# Selection of a crystal with a given elastic constant C12 from crystals that contain tin

Using UPET 0.3.1 and PET-OMAD-S, the elastic constant C12 is calculated for candidates from a set of 11 crystals that contain tin, one at a time, until a value within 4.00 GPa of 43.93 GPa is found.

Earlier calculations give the following values of volume per atom for the candidates.

```
candidate	volume per atom (Å³)
Cd3Sn3B2C2 (P-6m2)	17.486
Sn2PbSe2S (P3m1)	26.117
Si3Sn2C (I-4m2)	20.071
ZrSi2SnC2 (P3m1)	15.463
Si7SnC8 (R3m)	11.000
Si3Ge3Sn2 (R3m)	24.370
ZrNiSn (half-Heusler)	18.619
GeSnSe4 (I-4)	28.087
CdPt2Sn (P-6m2)	19.891
GaAgSnS4 (I-4)	23.258
Mg2Sn (P6_3/mmc)	22.410
```

The choice is guided by earlier results for crystals that contain tin: in these, the elastic constant C12 is mostly lower where the volume per atom is larger.

Starting with Cd3Sn3B2C2, the calculation yields an elastic constant C12 of 74.86 GPa.

The value is too high. Mg2Sn, with its larger volume per atom of 22.410 Å³, is calculated next and yields 44.13 GPa.

This crystal meets the criterion, which concludes the search.